Task: find which of 11 crystals of space group I-4 that contain sulfur has a lattice thermal conductivity at 300 K of 7.4 W/(m K), within 0.4 W/(m K). Lattice thermal conductivity at 300 K is calculated one candidate at a time with PBEsol in VASP. The candidates and their Debye temperatures, from earlier calculations:

| candidate | elastic Debye temperature (K) |
|---|---|
| GaAsS4 | 237.87 |
| InAsS4 | 195.57 |
| Ga2HgS4 | 252.01 |
| ZnGa2S4 | 339.26 |
| AlPS4 | 310.98 |
| Ga2CdS4 | 279.16 |
| ZnAgPS4 | 262.65 |
| Al2CdS4 | 313.19 |
| LiGeBS4 | 356.76 |
| LiBePS4 | 374.32 |
| BPS4 | 415.42 |

For crystals of space group I-4 that contain sulfur, earlier results link a higher Debye temperature to a higher lattice thermal conductivity at 300 K in most cases. This trend guides which candidate comes next. InAsS4 is calculated first and gives 1.5 W/(m K). To raise the value, Ga2CdS4 (Debye temperature 279.16 K, so higher) is tried: 7.3 W/(m K). The result lies within the tolerance, so the search stops at this crystal.